**Matching a desired formation energy within a set of crystals that contain silver**

We want to find, among 10 crystals that contain silver, one whose formation energy is -0.53 eV/atom to within 0.06 eV/atom. Each candidate is calculated in turn with PBE+U in VASP. The candidates and their known mean atomic mass are these:

| candidate | structure | mean atomic mass (u) |
|---|---|---|
| YV2AgO6 | Pmn2_1 | 39.47 |
| AlCoAgF6 | P321 | 34.20 |
| MnAg6O5 | Cmcm | 65.18 |
| YV4Ag3O12 | C2/m | 40.41 |
| RbNiAgF5 | Imma | 43.38 |
| MnAg2I6O18 | P3 | 48.89 |
| MgNiAg2F7 | Imma | 39.25 |
| Mg2VAg3O6 | Fddd | 43.26 |
| CrCoAg2O4 | C2/m | 48.83 |
| Li4VAg3O6 | R3 | 35.59 |

Earlier results for crystals that contain silver show that those with a higher mean atomic mass mostly have a higher formation energy. This guides the choice of the next candidate.

The search opens with YV4Ag3O12, whose formation energy is -2.06 eV/atom. This is too low, so we turn to a crystal with a higher mean atomic mass: MnAg6O5, with 65.18 u. It gives -0.57 eV/atom. It matches the target of -0.53 eV/atom, and the search stops with this crystal.